To find a crystal with a minimum direct gap of 0.835 eV, within 0.090 eV, candidates from a set of 12 crystals that contain tin are calculated one by one. The calculations use PBE+D3(BJ) in GPAW. Structural relaxation was done beforehand with PBEsol, and the values here were calculated on those structures. Below, the candidates are listed with their mean atomic mass, which did not need to be calculated for the search.

```
candidate,mean atomic mass (u)
ZnSnO3 (Pca2_1),46.4
Al2GeSnO6 (R3),34.1
Mg4ZnSnO6 (P2/m),31.4
Si2GeSnSe8 (P2),73.3
Si3SnO8 (R3m),27.6
CdHgSnTe4 (I-4),134.6
GeSnO4 (Cmmm),42.6
Li2SnPbI6 (P4/mmm),110.1
Si2GeSnO8 (Cmmm),31.3
NaSnP (P6_3mc),57.6
Cs2GeSnI6 (P4/m),121.9
GeSnO4 (P2_1/c),42.6
```

Within crystals that contain tin, previous results show an opposite trend between the two properties: as the mean atomic mass increases, the minimum direct gap mostly decreases. The next candidate is chosen with this in mind.

GeSnO4 (P2_1/c) is calculated first, with a result of 1.041 eV. To bring the result down, the search picks a crystal with a higher mean atomic mass: ZnSnO3 (46.4 u). It gives 0.783 eV. This is the crystal that was looked for, found after two runs.